## ZrHfN2 (P4/mmm): finding the right biaxial strain in the (001) plane for a target density

Take ZrHfN2 (P4/mmm). Which biaxial strain in the (001) plane gives it a density of 11.304 g/cm³, to within 0.030 g/cm³? We'll find out by running LDA in GPAW. The choices are -3, -2, -1 and 0 %. Those are the only settings we can run.

The first run is at 0 %, and it gives 10.933 g/cm³.

So far the value is too low. We know that stretching a crystal usually lowers its density. So the next setting is -1 %. It gives 11.110 g/cm³.

Draw a straight line through the last two runs. It hits the target at about -2.1 %. The nearest setting we can use is -2 %. There we get 11.290 g/cm³.

That is within the tolerance. We stop here.

Let's put all the runs in one table, first to last.

| strain (%) | density (g/cm³) |
|---|---|
| 0 | 10.933 |
| -1 | 11.110 |
| -2 | 11.290 |